Which biaxial strain in the (0001) plane gives Pt3Se5S (P3m1) a density of 9.63 g/cm³, allowing 0.01 g/cm³? The answer comes from calculations with PBE+D3(BJ), run in GPAW 26.7.0. Runs can only be done at -2, -1, 0, +1 and +2 %. Nothing in between is available.

A first run at 0 % gives a value of 9.69 g/cm³. So far the result is too high. It is known that stretching a crystal usually lowers its density. This points to +2 % as the next setting, and it gives 9.57 g/cm³.

A straight line through the two latest runs crosses the target at about +1.0 %. The run at +1 %, nearest to this, gives 9.63 g/cm³. The target of 9.63 g/cm³ is met within the tolerance, and the search finishes after three runs.